For Si5Ge3 (P3m1), the biaxial strain in the (0001) plane is sought at which the mean nearest-neighbour distance equals 2.394 Å to within 0.002 Å. The runs are done with PBE in GPAW 26.7.0. The available settings are limited to -3, -2, -1 and 0 %.

The first run, at 0 %, gives 2.409 Å. So far the value was too high. The next setting, -1 %, lies on the side indicated by the fact that stretching a crystal usually moves its atoms apart. Its result was 2.394 Å. This lies within the tolerance of the target, so the search ends.